Strain along [100] under uniaxial stress as a control on the mean nearest-neighbour distance of Hf2PtSnS8 (P2/m)

The task was to find the strain along [100] under uniaxial stress that brought the mean nearest-neighbour distance of Hf2PtSnS8 (P2/m) to 2.4711 Å, within 0.0006 Å. Calculations were done with PBE+D3(BJ) in VASP. Only the settings -2.4, -1.6, -0.8 and 0 % were accessible to the calculations.

Starting at -0.8 %, we obtained 2.4750 Å.

So far the value had been too high. As stretching a crystal usually moves its atoms apart, the search continued at -2.4 %, where the result was 2.4667 Å.

A linear estimate from the last two runs put the target near -1.55 %, so we ran at -1.6 %, the closest setting available. It gave 2.4709 Å.

This was within the tolerance, and the search ended after three runs.